### The biaxial strain in the (110) plane at which Fe (bcc) attains a prescribed magnetocrystalline anisotropy per volume

The question considered here is which biaxial strain in the (110) plane brings the magnetocrystalline anisotropy per volume of Fe (bcc) to -0.173 MJ/m³, to within 0.030 MJ/m³. It is answered by calculations in VASP with PBEsol. Runs were possible at 0, +1, +2 and +3 % only, and the discussion below is confined to these settings.

The first calculation, at 0 %, gives 0.000 MJ/m³. With the initial run placed at the end of the range and its result lying above the target, every remaining candidate setting lies on a single side. Of these, +2 % is taken next, and it gives -0.250 MJ/m³.

Drawing a straight line through the two most recent results, the target would be met at approximately +1.4 %. The calculation is therefore made at +1 %, the nearest available setting, and gives -0.109 MJ/m³. Although the target of -0.173 MJ/m³ falls between the results obtained for +1 % and +2 %, which are neighbouring settings, neither result lies within the tolerance. Of the two, +1 % comes closest, giving -0.109 MJ/m³. A straight line drawn between the two results would meet the target at roughly +1.5 %.